Matching a desired Young's modulus across crystals that contain gallium

Calculations with UPET 0.3.1 at the PET-OMAD-S level were carried out candidate by candidate to find which of 9 crystals that contain gallium has a Young's modulus of 45 GPa within 2 GPa.

Table entries below give the formation energy of each candidate as known from earlier calculations.

```
candidate,structure,formation energy (eV/atom)
Ga4In4Bi4Sb3As,R3m,0.0040
GaInSe2,P4/mmm,-0.3905
AlGa7As6P2,Cm,-0.3438
AlGa4N5,R3m,-0.7786
Al5GaAsP5,Pmm2,-0.5145
GaInS3,P6_3/mmc,-0.5180
AlGaIn6As8,Pm,-0.2184
Al2Ga2SbAs3,P-4m2,-0.2727
GaAgTeSe,P4/mmm,-0.1601
```

Among crystals that contain gallium, a higher formation energy has mostly gone with a lower Young's modulus in earlier results, and the choice of candidates is guided by this.

A first calculation for AlGa4N5 gives 258 GPa. The value lies above the target, and the next candidate, Ga4In4Bi4Sb3As, has a higher formation energy of 0.0040 eV/atom. It yields 46 GPa. This crystal is therefore the one that was looked for, and the search ends after two runs.